# Reaching a wanted minimum direct gap in InP (zinc blende): a scan of the thickness of a film with (110) faces

Calculations with PBEsol in SIESTA are used to find the thickness of a film with (110) faces at which InP (zinc blende) has a minimum direct gap of 1.010 eV, to within 0.040 eV. At settings other than 4.2, 10.4, 16.6 and 22.8 Å, no runs could be done.

We start at 4.2 Å, which gives 2.069 eV. With the first run at the limit of the range and its value too high, only the settings on the far side were left to try. 10.4 Å came next and gave 1.286 eV.

The last step was in the right direction but too short. Continuing to 16.6 Å gives 1.129 eV. The direction was right, but the step was too small. A run further on, at 22.8 Å, gives 1.024 eV. This is within the tolerance, so the search ended after four runs.